At which pressure does the density of BN (P6_3/mmc) reach 2.44 g/cm³, within 0.01 g/cm³? Calculations with LDA in Quantum ESPRESSO answer this. Values are available at 0, 1, 2 and 3 GPa. Other settings have no entries.

First run: at 0 GPa, 2.36 g/cm³. The last value was too low. It is known that pressure raises the density. The next run therefore uses 1 GPa, and the result is 2.44 g/cm³. The target is met within the tolerance. The search ends after two runs.